The goal is a minimum optical phonon frequency of 52.3 cm⁻¹, within 2.0 cm⁻¹, and the candidates are 10 crystals of space group R3m. Calculations with PBEsol in GPAW are done for one candidate at a time.

The table below lists the mean nearest-neighbour distance of every candidate, taken from earlier calculations.

```
candidate  mean nearest-neighbour distance (Å)
ZnCdSe2                                   2.49
ZnCdTe2                                   2.67
Sb2CS                                     2.31
Ge4TeSe3                                  2.68
MgHgSe2                                   2.60
InBAsP                                    2.14
ZnCdNCl                                   2.18
ZnGeN2                                    1.88
Si6GeSn                                   2.40
CsIO3                                     2.12
```

The selection is guided by a trend seen in earlier results for crystals of space group R3m: a larger mean nearest-neighbour distance mostly comes with a lower minimum optical phonon frequency.

We start with Sb2CS, which gives 38.0 cm⁻¹. The result is below the target. We therefore move to a crystal with a smaller mean nearest-neighbour distance, namely ZnCdNCl (2.18 Å), which gives 51.0 cm⁻¹. The result lies within the tolerance, which makes this the crystal the search set out to find.